Selecting from crystals that contain selenium a crystal with a required Young's modulus

The target is a Young's modulus of 115.96 GPa, within 3.00 GPa, among 10 crystals that contain selenium. Calculations with r2SCAN in VASP were done for one candidate at a time. Earlier calculations give the volume per atom for every candidate, as shown in the following table.

```
candidate   structure  volume per atom (Å³)
HgAl2Se4       spinel                 23.07
Mg4CdSe3S2      I-4m2                 25.18
Ga4SiGeSe2        I-4                 23.45
InSe             Pnnm                 27.68
MgVSe2           C2/m                 19.64
K4SeS          P4/mmm                 35.80
PdSe         P4_2/mmc                 21.87
VSe           WC type                 15.45
Cd4Te2SeS          Pm                 31.07
Mg2HgSeS2        P3m1                 24.84
```

Among crystals that contain selenium, previous results show that the Young's modulus is mostly lower where the volume per atom is larger, so the choice was guided by the volume per atom.

I began with Cd4Te2SeS, which gives 40.26 GPa.

The value is below the target, so the next candidate has a smaller volume per atom. This is Mg2HgSeS2 (24.84 Å³), which gives 47.73 GPa.

The result falls short of the target, so PdSe was chosen for its smaller volume per atom (21.87 Å³). It gives 40.15 GPa.

The rule of thumb does not work for PdSe, whose result moved away from the target. The volume per atom is evidently not the whole story, and the search goes on. Since the result is too low, I moved to VSe, whose volume per atom is smaller at 15.45 Å³, and this gives 241.11 GPa.

The last two results give a linear estimate of about 19.45 Å³ for the volume per atom. Among those left, MgVSe2 comes nearest at 19.64 Å³, and its result is 116.92 GPa.

Since this is within the tolerance, the search ended here with the crystal that was being looked for, having needed five runs.